Task: among 10 crystals of space group P3m1, find one with a minimum direct gap of 0.891 eV ± 0.050 eV. Candidates are calculated one by one with rVV10 in Quantum ESPRESSO.

Values of mean nearest-neighbour distance for the candidates are known from earlier calculations and are given in the following table.

| candidate | mean nearest-neighbour distance (Å) |
|---|---|
| Zr2SeS3 | 2.61 |
| SiC3 | 1.66 |
| HgPbTe2 | 2.96 |
| Sn2SeS3 | 2.65 |
| AlGa2N3 | 1.94 |
| W2Te3Se | 2.71 |
| HgPbS2 | 2.67 |
| In3GeSbS7 | 2.65 |
| BaAlSiH | 2.16 |
| W2Se3S | 2.53 |

Previous results show that, for crystals of space group P3m1, the mean nearest-neighbour distances and minimum direct gaps mostly move in opposite directions: a larger mean nearest-neighbour distance goes with a smaller minimum direct gap. The choice was made accordingly.

1. The search begins with BaAlSiH, which gives 1.182 eV.
2. To bring the value down, Zr2SeS3 is calculated (mean nearest-neighbour distance 2.61 Å, larger): 1.006 eV.
3. The target corresponds, by a straight line through the two latest results, to a mean nearest-neighbour distance of about 2.90 Å. HgPbTe2 is closest at 2.96 Å. It gives 0.341 eV.
4. By the linear estimate, the mean nearest-neighbour distance should be about 2.67 Å. Nearest among the remaining crystals: HgPbS2, 2.67 Å, giving 0.735 eV.
5. This is too low, so a crystal with a smaller mean nearest-neighbour distance is taken next: Sn2SeS3, with 2.65 Å. It gives 0.858 eV.

This crystal is the one sought, and the search ends here.